Question: which pressure brings the density of TaSe2 (R3m) to 9.143 g/cm³, within 0.060 g/cm³? Method: rev-vdW-DF2 in CP2K. The choice of setting is limited to 0, 2, 4, 6 and 8 GPa.

The first run, at 0 GPa, gives 8.432 g/cm³. A value that is too low calls for a change of setting. It is known that pressure raises the density. This points to 2 GPa. With 2 GPa, the value is 8.821 g/cm³. A linear estimate from the last two runs puts the target near 3.7 GPa. The run is made at 4 GPa, the closest available setting. The result is 9.117 g/cm³. This lies close enough to the target of 9.143 g/cm³. The search stops after three runs.